### Point defects in crystals that contain nitrogen with a prescribed defect formation energy

Search among 10 point defects in crystals that contain nitrogen for a defect formation energy of 6.5 eV, within 0.4 eV. Each candidate is calculated separately with r2SCAN, using VASP 6.6.1. The following table lists the outward shift of the neighbours of each candidate, known from earlier calculations.

| candidate | crystal structure | defect | mean outward shift of neighbours (Å) |
|---|---|---|---|
| AlGa4In3N8 | Pm | Al-on-Ga antisite (site 2 of 4), cell of 32 atoms | -0.1 |
| ScInN2 | P2/m | Sc-on-In antisite (site 1 of 2), cell of 24 atoms | 0.0 |
| YScAlInN4 | P2/m | Y-on-Sc antisite, cell of 32 atoms | 0.1 |
| MgSiN2 | Pna2_1 | Mg vacancy, cell of 31 atoms | 0.2 |
| KH2N | P2_1/m | H vacancy, cell of 31 atoms | 0.1 |
| ZrTiNO | R3m | Zr vacancy, cell of 27 atoms | 0.1 |
| AlGaB4N6 | Pm | B vacancy (site 3 of 4), cell of 23 atoms | 0.2 |
| Sc5InN6 | P-3m1 | Sc vacancy (site 3 of 3), cell of 47 atoms | 0.1 |
| Ti8CN3 | P-4m2 | N vacancy (site 2 of 2), cell of 23 atoms | 0.0 |
| YScN2 | P4/mmm | Sc-on-Y antisite, cell of 32 atoms | -0.1 |

Within point defects in crystals that contain nitrogen, earlier results show that candidates with a larger outward shift of the neighbours mostly have a higher defect formation energy. The next candidate is chosen accordingly.

For the Sc-on-Y antisite in YScN2, the first candidate, the calculated defect formation energy is -0.5 eV. Too low. Next is a crystal with a larger outward shift of the neighbours, namely the Y-on-Sc antisite in YScAlInN4 (0.1 Å), which gives 0.9 eV. The last result is too low, so the next candidate has a larger outward shift of the neighbours: the Mg vacancy in MgSiN2, with 0.2 Å. It gives 6.5 eV. The tolerance is met, and the search ends with this crystal.